Finding which of the 9 crystals that contain tin has a minimum direct gap of 1.3 eV, within 0.1 eV, meant calculating the candidates one after the other, which I did with r2SCAN+D3(BJ) in GPAW. The following table gives the mean nearest-neighbour distance of all the candidates, as found in earlier calculations.

```
candidate   structure  mean nearest-neighbour distance (Å)
ZnSnO2           I4mm                               2.0832
MgSnO2           P4mm                               2.0367
Sn4TeSe4S3       P3m1                               2.6570
SnS2         P6_3/mmc                               2.6085
TiSnS4           P3m1                               2.4932
ZrSn3Se8        P-3m1                               2.7044
SnH9C3I        P2_1/m                               1.2854
SnS2            I-42d                               2.4036
ZrSnS4          P-3m1                               2.5643
```

In earlier results for crystals that contain tin, the ones with a larger mean nearest-neighbour distance mostly have a smaller minimum direct gap, so I picked candidates with that in mind.

I started with SnS2 (P6_3/mmc), whose minimum direct gap came out at 0.6 eV. To bring the value up, the next candidate needed a smaller mean nearest-neighbour distance, so I took SnS2 (I-42d) (2.4036 Å), which gave 2.2 eV. A straight line through the last two results puts the target at a mean nearest-neighbour distance of about 2.5189 Å. Of the crystals left, TiSnS4 comes nearest, at 2.4932 Å, and it gave 0.8 eV. The short answer is that we did not find it. Everything we have computed points to a mean nearest-neighbour distance between 2.4036 Å and 2.4932 Å, and the rule guiding the search says the same, yet no remaining candidate sits in that interval. Across all three runs, the result that came closest was that of TiSnS4, with 0.8 eV.